The search covers 11 crystals of space group P-6 that contain phosphorus and seeks a formation energy of -0.9713 eV/atom, within 0.0400 eV/atom. The formation energy of each candidate is calculated separately with r2SCAN in the unnamed code.

Earlier calculations provide the mean nearest-neighbour distance for all candidates. These values are collected below.

```
candidate	mean nearest-neighbour distance (Å)
TaWMoP3	2.471
Ge3Sn3P5N3	2.142
Ca3Ag3Sb2P	2.857
Ba3Na3BiP2	3.195
Ge3Sn3P8	2.368
Ca3Au3Sb2P	2.798
Ca6Ag6SbAsP4	2.793
TaReMoP3	2.455
Ca3Ag3As2P	2.790
Zr3Sn3P5N3	2.225
Hf3Sn3P5N3	2.216
```

For crystals of space group P-6 that contain phosphorus, earlier results indicate that the mean nearest-neighbour distance and the formation energy mostly move in opposite directions: a larger mean nearest-neighbour distance tends to accompany a smaller value of formation energy. The choice of candidates follows this. Starting with Ge3Sn3P8, the formation energy is found to be 0.0972 eV/atom. To bring the value down, the next candidate is Ba3Na3BiP2, with a larger mean nearest-neighbour distance of 3.195 Å. Its result is -0.9471 eV/atom. This crystal matches the target -0.9713 eV/atom, so the search stops here after two runs.